For Ga2SbP (R3m), the question is which biaxial strain in the (0001) plane yields a mean nearest-neighbour distance of 2.4205 Å within 0.0010 Å. Calculations with PET-MAD-S 1.6, carried out in UPET, provide the answer. It should be kept in mind that the calculations were restricted to -3, -2, -1 and 0 %.

We begin at 0 %, where the calculation yields 2.4386 Å. The current value is too high, and the physics offers a clear guide here: stretching a crystal usually moves its atoms apart. Following this, the search turns to -2 %, where the value is 2.4205 Å. That result is close enough to the target, so no further runs are needed. In total the search took two runs.